# Biaxial strain in the (001) plane needed to reach a target volume per atom in Zr5CN4 (C2/m)

The task is to find the biaxial strain in the (001) plane at which Zr5CN4 (C2/m) has a volume per atom of 12.75 Å³, to within 0.03 Å³. The calculations use PBE in SIESTA 5.4.2. The runs were limited to 0, +1, +2 and +3 %, and any answer has to be chosen from among these settings.

Run one is made at 0 %. It gives 12.40 Å³. Because stretching a crystal usually gives it more volume, a result that is too low tells us which side to search on. The next run uses +1 % and gives 12.58 Å³. From the last two runs, a linear estimate places the target at roughly +1.9 %. The next run is at +2 %, the closest available setting, and yields 12.76 Å³. Since this lies within the tolerance, the search is finished.

For reference, the runs described in this section are listed below in the order they were performed.

| strain (%) | volume per atom (Å³) |
|---|---|
| 0 | 12.40 |
| 1 | 12.58 |
| 2 | 12.76 |